Sought is a crystal among 9 crystals that contain aluminium whose elastic constant C12 lies within 5.0 GPa of 157.4 GPa. Calculations use LDA in GPAW, one candidate after another. The volume per atom of each candidate is known from earlier calculations:

| candidate | structure | volume per atom (Å³) |
|---|---|---|
| Al2InAs3 | P3m1 | 23.91 |
| Al2AsP | P-4m2 | 21.20 |
| AlRh | CsCl type | 12.93 |
| AlP | wurtzite | 20.09 |
| HfAlNi2 | Heusler | 13.25 |
| Al2GaAs2P | I-4m2 | 21.57 |
| Al3SbAs2 | I-4m2 | 24.28 |
| HfAlAu | half-Heusler | 19.61 |
| AlGaBAs3 | P3m1 | 19.30 |

For crystals that contain aluminium, earlier results suggest that a larger volume per atom mostly comes with a lower elastic constant C12. The candidates are picked with this in mind.

The first candidate is Al2GaAs2P, with an elastic constant C12 of 33.7 GPa.

Since the value is too low, the search moves to a smaller volume per atom. The choice is AlRh (12.93 Å³), which gives 171.1 GPa.

The straight line through the last two points meets the target at a volume per atom near 13.79 Å³. The candidate closest to this is HfAlNi2 (13.25 Å³): 156.4 GPa.

This is the crystal that was looked for, so the search ends here.